Worked exercise: using LDA in VASP 6.6.1, determine the biaxial strain in the (010) plane for which the volume per atom of Al3B5As8 (Cm) equals 16.74 Å³ to within 0.04 Å³. The calculations can be carried out only at the following settings: -2, -1, 0, +1 and +2 %.

The first run, at 0 %, gives 16.94 Å³. As the current value is too high and stretching a crystal usually gives it more volume, the search moves to −2 %. This gives 16.51 Å³. A linear estimate from the last two runs puts the target at roughly −0.9 %. The nearest setting we can use is −1 %, and there the result is 16.72 Å³. We are within the tolerance, so the search is complete.